We want a crystal with an electron–phonon coupling constant of 0.384, to within 0.030, from a list of 15 crystals of space group P6/mmm. The calculations, with r2SCAN in the unnamed code, go one candidate at a time. Previous calculations have established the Drude plasma energy of every candidate. These values are collected in the following table.

\begin{tabular}{lr}
\hline
candidate & Drude plasma energy (eV) \\
\hline
LuB2 & 5.9 \\
Ni3AuSn2 & 4.7 \\
VB2 & 6.2 \\
ScB2 & 5.6 \\
In2Ni3Sn & 5.1 \\
CaPt5 & 5.1 \\
TaB2 & 9.3 \\
BaAu2 & 4.2 \\
SrGa2Ag3 & 5.3 \\
TaCu2 & 4.9 \\
Ni3CuSn2 & 4.6 \\
TiCu2 & 5.2 \\
SrZn5 & 6.0 \\
NbB2 & 8.6 \\
SrGa2Pt3 & 5.8 \\
\hline
\end{tabular}

Earlier results for crystals of space group P6/mmm show that those with a higher Drude plasma energy mostly have a larger electron–phonon coupling constant as well. This trend guides the choice among the candidates. For In2Ni3Sn, tried first, the electron–phonon coupling constant is 0.204. Since the value falls short, the search moves to SrZn5, whose Drude plasma energy of 6.0 eV is higher. It gives 0.485. A linear estimate from the two latest results suggests a Drude plasma energy of roughly 5.7 eV. Among those not yet tried, SrGa2Pt3 is nearest, with 5.8 eV. Its result is 0.323. The last result lies below the target, which calls for a higher Drude plasma energy. The candidate LuB2, at 5.9 eV, yields 0.371. That result lies within the tolerance, which makes this crystal the one being sought. The search ends after four runs.